Control of the pressure to set the minimum direct gap of NaCNO (R3m)

We determine the pressure at which the minimum direct gap of NaCNO (R3m) reaches 5.273 eV within 0.010 eV, using r2SCAN+rVV10 calculations in VASP. Calculations are available only at the following settings: 0, 2.5, 5, 7.5 and 10 GPa.

At 0 GPa, the initial calculation yields 5.123 eV. An extreme setting was tried first. Its result was too low, which leaves only the settings on one side of it. Of these, 2.5 GPa is run next and gives 5.212 eV.

A linear fit to the two most recent results places the target near 4.2 GPa. At 5 GPa, the nearest setting available, the result is 5.279 eV. The target of 5.273 eV is thus reached within tolerance after three runs.